Calculations with LDA in CP2K 2026.2 are used to determine the biaxial strain in the (0001) plane at which the volume per atom of Ag (P6_3/mmc) equals 15.412 Å³, within a tolerance of 0.050 Å³. Calculations can be carried out only at the following settings: -4.5, -3, -1.5 and 0 %.

The run at 0 % serves as a starting point and gives 16.308 Å³. The value obtained so far is too high. Since stretching a crystal usually gives it more volume, the next run uses -3 %, which gives 15.696 Å³. According to a straight line through the last two points, the target lies at roughly -4.4 %. At -4.5 %, the nearest available setting, the value is 15.382 Å³. Since this is within the tolerance, the search is complete.

For reference, the following table summarises every run in the sequence in which it was performed.

| strain (%) | volume per atom (Å³) |
|---|---|
| 0 | 16.308 |
| -3 | 15.696 |
| -4.5 | 15.382 |